The density of TiSi2O6 (C222) is to be brought to 2.58 g/cm³, within 0.01 g/cm³, by choosing the pressure. PBE calculations in CP2K 2026.2 are used. Runs can be made at 0, 3, 6 and 12 GPa only.

The first run, at 0 GPa, gives 2.31 g/cm³. The last result was too low. In general, pressure raises the density. This led to 6 GPa as the next setting, with a result of 2.44 g/cm³.

A linear estimate from the last two runs puts the target near 12.5 GPa. The closest setting is 12 GPa, which gives 2.58 g/cm³. The result lies within the tolerance. No further runs were needed.